Goal: find the biaxial strain in the (100) plane at which the volume per atom of Nb3AlPtMo3 (Pmm2) reaches 16.07 Å³, within 0.03 Å³. We run PET-MAD-S 1.6 calculations in UPET. We can run the calculations only at -2.25, -1.5, -0.75 and 0 %.

The run at −1.5 % gives 15.96 Å³. The value so far is too low. Since stretching a crystal usually gives it more volume, the next run moves to 0 %, which gives 16.30 Å³. We fit a straight line to the last two runs, which hits the target near −1.01 %. The run at −0.75 %, closest to that, gives 16.13 Å³. No setting meets the target. The neighbouring settings −1.5 % and −0.75 % bracket 16.07 Å³, yet both miss the tolerance. −0.75 % comes closest at 16.13 Å³, and linear interpolation puts the target near −1.01 %.

Here are the runs from this entry, in the order they ran.

```
strain (%)  volume per atom (Å³)
−1.5                       15.96
0                          16.30
−0.75                      16.13
```